The goal is a formation energy of -1.07 eV/atom, within 0.09 eV/atom, among 12 crystals of three elements. Each candidate is calculated in turn, using LDA in Quantum ESPRESSO.

The table below lists the mean nearest-neighbour distance for each candidate, as known from earlier calculations.

```
candidate              mean nearest-neighbour distance (Å)
TiTaGe2 (Pmmm)                                        2.73
TiNiGe (half-Heusler)                                 2.40
Si2GeN4 (Pm)                                          1.74
TiTaCo6 (P4/mmm)                                      2.47
Ti4ZnPt (C2/m)                                        2.67
TiSi2O6 (C222)                                        1.62
Pt2SiGe (Pmn2_1)                                      2.44
InAlN2 (P-6m2)                                        2.03
ZrGe5N8 (R-3m)                                        1.93
ZrGeO4 (Pmmn)                                         1.94
AgBS2 (I-42d)                                         2.06
TaMoN2 (P-3m1)                                        2.17
```

For crystals of three elements, earlier results mostly pair a larger mean nearest-neighbour distance with a higher formation energy. Candidates are picked with this in mind.

The first candidate is InAlN2, with a formation energy of -0.62 eV/atom. Too high. Moving to a smaller mean nearest-neighbour distance, we try ZrGe5N8 (1.93 Å) and get -0.45 eV/atom. This run on ZrGe5N8 went the wrong way, showing that mean nearest-neighbour distance is not the only factor. We continue the search. With the result too high, we turn to Si2GeN4, which has a smaller mean nearest-neighbour distance (1.74 Å). Result: -1.10 eV/atom. The search is therefore over: this crystal meets -1.07 eV/atom.